At which share of Ba replaced by Sr does the mean nearest-neighbour distance of Ba3ZrTi2O9 (P-3m1) come to 2.173 Å, within 0.002 Å? This is determined with MACE-MPA-0+D3(BJ) in MACE 0.3.16. The accessible settings are limited to 0, 33.3, 66.7 and 100 %.

At 33.3 %, the first run yields 2.157 Å. This falls short of the target, and a single point does not show which way to move. A run at 100 % gives 2.127 Å.

Reversing direction, the run at 0 % gives 2.174 Å, as the last step had moved away from the target. The target of 2.173 Å is thus met within tolerance, after three runs.